Finding the pressure at which LiAl (Fd-3m) reaches a chosen density

We want to find the pressure at which LiAl (Fd-3m) has a density of 1.93 g/cm³, within 0.01 g/cm³. The runs are done with PET-OMat-S, using UPET. The calculations are limited to a fixed set of settings, namely 0, 2.5, 5 and 7.5 GPa, and no values in between are available.

The first run, at 0 GPa, gives 1.77 g/cm³.
The value so far is too low. Since pressure raises the density, the next setting should lie on the side this indicates, and so we take 5 GPa, which gives 1.93 g/cm³.
The result is close enough to the target of 1.93 g/cm³, and no further runs are needed.